# Search over pressure for the target lattice parameter c of TiNbIr2O8 (Cmmm)

For TiNbIr2O8 (Cmmm), we vary the pressure and calculate the lattice parameter c with r2SCAN in VASP 6.6.1 until it meets 6.212 Å, within 0.003 Å. Our setup supports runs at 0, 4, 8 and 12 GPa only.

The first run, at 0 GPa, gives 6.232 Å. The value so far is too high. Since pressure usually shortens the lattice parameters, the search moves to 8 GPa, which gives 6.196 Å. A straight line through the two latest results meets the target near 4.4 GPa, so the next run uses 4 GPa and returns 6.213 Å. The result matches the target of 6.212 Å within the tolerance, and the search stops after three runs.